This search looks for the strain along [111] under uniaxial stress that brings the minimum direct gap of MgSe (rock salt) to 2.866 eV. A deviation of up to 0.010 eV is accepted. All runs use OFR2 in VASP. Calculations could be carried out at -4.5, -3, -1.5 and 0 % and at no other settings.

The starting point is 0 %. It gives 3.120 eV. Since the first setting lies at one end of the range, a result that is too high leaves only one side open. The search moves to -1.5 %. This run gives 3.051 eV.

A linear estimate from the last two points puts the target near -5.5 %. We run at -4.5 %, the closest setting available. The result is 2.865 eV. The result is within the tolerance. No further runs are needed.